## Matching a wanted band gap with one of the crystals that contain hafnium

We look for a band gap of 3.56 eV, within 0.20 eV, among 12 crystals that contain hafnium, calculating one candidate at a time with LDA in VASP. All structures had first been relaxed with a separate method, PBEsol. Here are the candidates with their known mean atomic mass:

| candidate | structure | mean atomic mass (u) |
|---|---|---|
| ZrHfO4 | Pban | 55.62 |
| HfV2 | cubic Laves | 93.46 |
| Hf2Pb3S7 | I4/mmm | 100.25 |
| SrHfO3 | cubic perovskite | 62.82 |
| HfNiSi2 | Pmn2_1 | 73.34 |
| Hf5W3Si6Ge2 | Pmm2 | 109.86 |
| Ba2HfTiO6 | P4/mmm | 59.70 |
| HfWN2 | P-6m2 | 97.59 |
| BaCaHf2O6 | P4/mmm | 63.04 |
| ZrHf3O8 | P-4m2 | 62.89 |
| ZrHfS4 | P-4m2 | 66.33 |
| HfTiB2 | Pmn2_1 | 61.99 |

We can use a trend from earlier results: in crystals that contain hafnium, a higher mean atomic mass usually comes with a smaller band gap.

We start with ZrHf3O8. Its band gap comes out as 4.25 eV.

The result is above the target, so we move to a higher mean atomic mass. The crystal HfNiSi2, at 73.34 u, gives 0.00 eV.

A linear estimate from the last two results points to a mean atomic mass near 64.59 u. The closest remaining candidate is BaCaHf2O6, at 63.04 u, which gives 3.49 eV.

BaCaHf2O6 gives 3.49 eV, close enough to 3.56 eV, so the search ends here after three runs.